The question is at which biaxial strain in the (100) plane the mean nearest-neighbour distance of NiPd2PtGe4 (Pm) reaches 2.4327 Å, within 0.0005 Å. It is answered by PBEsol calculations in the unnamed plane-wave code. Runs can be performed at the following settings only: -3, -1.5, 0, +1.5 and +3 %.

A starting run at -3 % yields 2.4317 Å. Because stretching a crystal usually moves its atoms apart, a value that is too low indicates on which side the next setting should lie. The setting 0 % was taken and yielded 2.4377 Å.

The results at -3 % and 0 % lie on either side of the target. A run at -1.5 %, in between, gives 2.4329 Å. Since the tolerance is satisfied, the search stops at this point, after three runs.